We look for the biaxial strain in the (001) plane at which WO3 (P4/nmm) has a volume per atom of 13.210 Å³, within 0.020 Å³. All runs use LDA in Quantum ESPRESSO. The available settings are limited to -3, -2, -1 and 0 %.

Run 1 at 0 % gives 13.639 Å³. So far the result is too high, and stretching a crystal usually gives it more volume. The search therefore moves to -1 %, giving 13.476 Å³. A linear estimate from the last two runs puts the target near -2.6 %. We run at -3 %, the closest available setting, and get 13.206 Å³. This is within tolerance of the target, so the search ends.